**Using pressure to adjust the volume per atom of PdCu3N (Pm-3m)**

The goal is a volume per atom of 10.78 Å³ for PdCu3N (Pm-3m), with a tolerance of 0.03 Å³. We vary the pressure and calculate each case with PBEsol in the unnamed code. Only a fixed set of settings can be run: -2, -1, 0, 0.3, 0.7, 1.5, 3, 5, 7.5 and 10 GPa.

We start at 3 GPa. The result is 10.98 Å³. Here the result is too high. Since pressure lowers the volume per atom, we can tell where to look rather than guess. The next run uses 7.5 GPa, and it yields 10.76 Å³. This meets the target of 10.78 Å³ within the tolerance. The search took two runs.